Among 9 crystals that contain scandium, one with a band gap of 1.03 eV, within 0.10 eV, is sought. Candidates are calculated one at a time with PBEsol in SIESTA. The following table gives, for each candidate, the mean nearest-neighbour distance obtained in earlier calculations.

| candidate | structure | mean nearest-neighbour distance (Å) |
|---|---|---|
| ScAl2GaN4 | P4mm | 2.03 |
| ScTiSi | P4/nmm | 2.71 |
| ScGaN2 | P4/mmm | 2.19 |
| BaSrScBiO6 | R3 | 2.19 |
| Sc3InO6 | R3 | 2.07 |
| Sc2C | CdI2 type | 2.26 |
| Sc2AlB3N6 | P31m | 1.68 |
| Sr2ScTaO6 | R-3 | 2.11 |
| YScAlGaN4 | Cm | 2.12 |

Since earlier results for crystals that contain scandium mostly pair a larger mean nearest-neighbour distance with a smaller band gap, the search is steered accordingly.

1. The calculation for Sr2ScTaO6, taken first, yields 3.39 eV.
2. Since the result is too high, ScTiSi is taken next, with its larger mean nearest-neighbour distance of 2.71 Å. It gives 0.00 eV.
3. The result is too low, which points to a smaller mean nearest-neighbour distance. The next candidate is therefore Sc2C, with a mean nearest-neighbour distance of 2.26 Å, and it gives 0.00 eV.
4. Since the result is too low, YScAlGaN4 is taken next, with its smaller mean nearest-neighbour distance of 2.12 Å. It gives 1.04 eV.

This crystal is therefore the one sought, found after four runs.